The aim here is to find the pressure at which TiNbPb2O6 (P4/mmm) has a volume per atom of 12.500 Å³, to within 0.030 Å³. The runs were done with PBEsol in Quantum ESPRESSO 7.5. Bear in mind that we can only look at 0, 2.5, 5 and 10 GPa, since those are the settings for which runs can be done here.

The first run, at 0 GPa, gives 12.642 Å³. The value so far is too high. Since pressure lowers the volume per atom, the next setting to try is 5 GPa, which gives 12.331 Å³.

From the last two runs, a linear estimate places the target at about 2.3 GPa. At 2.5 GPa, the closest available setting, the result is 12.481 Å³. This is within the tolerance of the target, so the search stops here after three runs.